The density of Co2Ni5 (Immm) should come to 9.101 g/cm³, within 0.006 g/cm³. Calculations in UPET 0.3.1 with PET-OMat-S show at which strain along [100] under uniaxial stress this happens. Runs are possible only at -1, 0, +1 and +2 %.

At 0 %, the first result is 9.058 g/cm³. Because stretching a crystal usually lowers its density, a value that is too low calls for a step toward -1 %. That run yields 9.100 g/cm³. With this result inside the tolerance, the search ends. It takes two runs in all.